Target mean nearest-neighbour distance for Cu9Ag3Sn4 (Pm): scan of strain along [001] under uniaxial stress

At which strain along [001] under uniaxial stress does the mean nearest-neighbour distance of Cu9Ag3Sn4 (Pm) reach 2.6644 Å within 0.0004 Å? Determined by calculations with SevenNet-l3i5 in SevenNet. Of all settings, only 0, +1.5, +3 and +4.5 % can be used for runs.

At 0 % the value is 2.6679 Å.

With the value from the extreme setting too high, the search moves inward to +1.5 %, which gives 2.6665 Å.

Moving further the same way, to +3 %, gives 2.6644 Å.

That matches 2.6644 Å within tolerance, and the search stops here, after three runs.